At which strain along [001] under uniaxial stress does the product of resistivity and mean free path of TiAl3 (I4/mmm) reach 14.551 ×10⁻¹⁶ Ω m², within 0.020 ×10⁻¹⁶ Ω m²? We answer this with calculations using PBEsol in the unnamed plane-wave code. The available settings are -0.8, 0, +0.8 and +1.6 %. Values between them cannot be run.

The first run, at −0.8 %, gives 14.230 ×10⁻¹⁶ Ω m². The result of the first run, made at the edge of the range of settings, was below the target. This leaves settings on one side only. Of these, 0 % is run next, with the result 14.325 ×10⁻¹⁶ Ω m². The linear estimate from the last two runs is about +1.90 %. At +1.6 %, the nearest available setting, the result is 14.559 ×10⁻¹⁶ Ω m². The result meets the target of 14.551 ×10⁻¹⁶ Ω m² within the tolerance. The search stops here.